The aim is to find, among 9 crystals that contain titanium, one whose maximum zone-centre phonon frequency without LO shift equals 246.61 cm⁻¹ within 20.00 cm⁻¹. Candidates are calculated one at a time with PBEsol, using VASP 6.6.1.

For each candidate, the mean atomic mass is available in advance, as listed below.

| candidate | structure | mean atomic mass (u) |
|---|---|---|
| HfTiO4 | P-42_1m | 48.39 |
| HfTiO4 | Pnc2 | 48.39 |
| SrMgTi2O6 | I-42m | 30.37 |
| TiTaNb2 | P4mm | 103.66 |
| TiGeO3 | cubic perovskite | 33.70 |
| Sc2TiBiO6 | R3 | 44.28 |
| TiTa2 | cubic Laves | 136.59 |
| Sr6TiO8 | Fm-3m | 46.77 |
| ScTi2N3 | Immm | 30.45 |

The choice of candidates follows a trend from earlier results for crystals that contain titanium: a higher mean atomic mass mostly comes with a lower maximum zone-centre phonon frequency without LO shift.

We start with HfTiO4 (Pnc2), which gives 799.43 cm⁻¹. This is above the target, so a crystal with a higher mean atomic mass is next: TiTa2, with 136.59 u. It gives 262.27 cm⁻¹. The search is thus complete after two runs, with this crystal as the result.